Finding the biaxial strain in the (0001) plane at which SiC (P6_3mc) attains a chosen mean nearest-neighbour distance

Using PBEsol in VASP, I searched for the biaxial strain in the (0001) plane at which the calculated mean nearest-neighbour distance of SiC (P6_3mc) equals 1.881 Å to within 0.002 Å. Calculations can be carried out only at the following settings: -2.4, -1.6, -0.8 and 0 %.

The initial calculation at 0 % resulted in 1.886 Å. Given that stretching a crystal usually moves its atoms apart, and that the value so far was too high, the appropriate next setting was −0.8 %. At this setting I found 1.875 Å. Neither −0.8 % nor 0 % brought the result within the tolerance, although these adjacent settings bracket the target of 1.881 Å. The best of the two is 0 %, at 1.886 Å. By linear interpolation, the target would be met at approximately −0.36 %.